Selecting from crystals of space group P6_3/mmc by formation energy

Target: a formation energy of -0.7848 eV/atom, within 0.0300 eV/atom, among 15 crystals of space group P6_3/mmc. Candidates are computed one by one using SevenNet-0 in SevenNet 0.13.0. From earlier calculations, the candidates have the following mean nearest-neighbour distances:

| candidate | mean nearest-neighbour distance (Å) |
|---|---|
| Pt2Sn3 | 2.771 |
| Ti2AlC | 2.306 |
| AlInTe3 | 2.814 |
| Ti3Al3C5 | 2.055 |
| Zn3Pt2 | 2.589 |
| Zn4GaInO7 | 2.000 |
| HfNi2Sb | 2.590 |
| TiMo2N | 2.296 |
| HfNi3 | 2.532 |
| TiNi2Sb | 2.515 |
| Sc3Al | 3.081 |
| ZrNi2Sb | 2.613 |
| CaAgAs | 2.812 |
| LiTaTe2 | 2.854 |
| Pb3BPO3 | 2.064 |

The choice is guided by earlier results for crystals of space group P6_3/mmc: where the mean nearest-neighbour distance is larger, the formation energy is mostly higher.

The search begins with Pt2Sn3, at -0.5324 eV/atom.

Above the target, hence HfNi3 next, whose mean nearest-neighbour distance of 2.532 Å is smaller. Result: -0.5175 eV/atom.

HfNi3 took the value further from the target despite its mean nearest-neighbour distance, so the rule of thumb has limits here. We continue. Since the value is too high, we pick Ti2AlC with its smaller mean nearest-neighbour distance (2.306 Å) and obtain -0.7808 eV/atom.

That is within tolerance. This crystal is the one looked for, and the search ends.